This search seeks the biaxial strain in the (100) plane for which BiVO4 (I4_1/amd) has a strain normal to the plane of 0.7 %, with a tolerance of 0.1 %. Each run is an r2SCAN calculation performed in VASP. Within this study, a crystal can be evaluated at -1.6, -0.8, +0.8 and +1.6 % only.

The first run, at +1.6 %, gives -1.0 %.
The result up to this point is too low. Given that a crystal that is stretched in a plane usually gets thinner across it, the setting -0.8 % is examined next. It gives 0.5 %.
The last step moved in the right direction but not far enough. The next run is therefore made further on, at -1.6 %, and gives 1.1 %.
The adjacent settings -1.6 % and -0.8 % enclose the target of 0.7 % between their results, and no further setting lies between them. Neither result is within the tolerance. The closest result is that of -0.8 %, 0.5 %, and a straight line between the two reaches the target near -1.07 %.